Our goal is an electronic permittivity of 6.2, within 0.2, and the candidates are 12 crystals of four elements. Each is calculated separately with PBEsol using the unnamed code. The band gap of every candidate is already known from earlier calculations, as the following table shows.

```
candidate   structure  band gap (eV)
Hf2SiGeO8       I-4m2           4.80
Li2BeSnS4         I-4           2.49
Ca4BrClF6          Pm           5.01
KTiTlF6          P3m1           3.76
MgZnSeS            Cc           2.21
BaSrTi2O6         R3m           2.13
AlGaIn2O6       P-6m2           1.80
Si3GePb2C6       P31m           1.18
NaGaSnS4          I-4           2.39
NaLi3PbO4         P-1           1.50
Sc2Al2InN5       C2/m           1.73
NbAl2SbO8          Cm           2.94
```

Since earlier results for crystals of four elements show that a larger band gap mostly goes with a lower electronic permittivity, the band gap of each candidate serves as a guide in choosing which one to try.

The first candidate is NbAl2SbO8, and its electronic permittivity comes out as 4.0.

The result falls short of the target. We therefore choose Sc2Al2InN5, with its smaller band gap of 1.73 eV, and the calculation gives 7.9.

Drawing a straight line through the two latest results, we expect the target near a band gap of 2.26 eV. The closest remaining candidate is MgZnSeS (2.21 eV), which yields 5.5.

A straight line through the last two results puts the target at a band gap of about 2.07 eV. Of the candidates left, BaSrTi2O6 comes nearest, at 2.13 eV, and it gives 6.1.

Because this result meets the target of 6.2 within the tolerance, this crystal is the one the search was after.